This problem asks for the strain along [11-20] under uniaxial stress that brings the minimum direct gap of LiGaO2 (R-3m) to 3.90 eV, within 0.01 eV. Each run is a PBEsol calculation in SIESTA 5.4.2. Only the settings -1.2, 0, +1.2 and +2.4 % are available for the runs.

The first run, at -1.2 %, gives 4.01 eV.
The first run, at the extreme setting, gave a value that was too high, which leaves only one direction open. The run at 0 % comes next and yields 4.00 eV.
The direction was correct but the step was insufficient. At +1.2 %, further along, the result is 3.90 eV.
This lies within the tolerance of the target value, and no further runs are needed.